**Looking among films that contain tin for a set surface energy**

Which of 10 films that contain tin has a surface energy of 1.229 J/m², to within 0.040 J/m²? The surface energy is calculated with MACE-MPA-0 in MACE 0.3.16, one candidate at a time.

Earlier calculations give the mean nearest-neighbour distance of each candidate, as listed below.

| candidate | crystal structure | film | mean nearest-neighbour distance (Å) |
|---|---|---|---|
| GeSnTeSe(11-20) | R3m | 6.3 Å | 2.6787 |
| Mn3Sn(0001) | P6_3/mmc | 6.5 Å | 2.6702 |
| Mn2FeSn(100) | Ama2 | 4.3 Å | 2.5663 |
| NaSn2As2(11-20) | R-3m | 6.1 Å | 2.7214 |
| CdSnAs2(11-20) | R-3m | 6.0 Å | 2.6717 |
| AuPdSn8(010) | C222 | 17.3 Å | 2.8236 |
| SnPb4S5(010) | Immm | 8.7 Å | 2.9031 |
| LaNi2SiSn(100) | I4mm | 8.5 Å | 2.4560 |
| NiPdSn4(101) | P4/mmm | 11.0 Å | 2.7177 |
| HfSnO4(100) | C2/m | 15.8 Å | 2.0676 |

Among films that contain tin, a larger mean nearest-neighbour distance has mostly gone with a lower surface energy in earlier results. The search uses this as a guide, within films that contain tin.

The first candidate is SnPb4S5(010), with a surface energy of 0.254 J/m². That is too low, so next comes a crystal with a smaller mean nearest-neighbour distance: LaNi2SiSn(100), at 2.4560 Å. It gives 1.108 J/m². Below the target, so the search moves to a smaller mean nearest-neighbour distance. HfSnO4(100), with 2.0676 Å, gives 1.256 J/m². That result meets the target of 1.229 J/m², and the search stops after three runs.